## Finding the pressure that gives CS2 (Pnma) the desired band gap

Calculations with HSE06+D3 in VASP were used to determine at which pressure the band gap of CS2 (Pnma) comes to 3.788 eV, within 0.030 eV. Runs are available at 0, 0.5, 1, 1.5 and 2 GPa and at no other settings, which means the setting in question can only be one of these.

The first run, at 0 GPa, gives 4.160 eV.
With the first run placed at an extreme setting and its result too high, the remaining choices all lay on one side of it. The search therefore continued with 0.5 GPa, and the result there was 3.940 eV.
From a straight line through the last two runs, the target should be reached at about 0.85 GPa. The next run is therefore made at 1 GPa, the nearest setting available, and gives 3.771 eV.
Since the value is within the tolerance, the search ends at this run, having used three runs in total.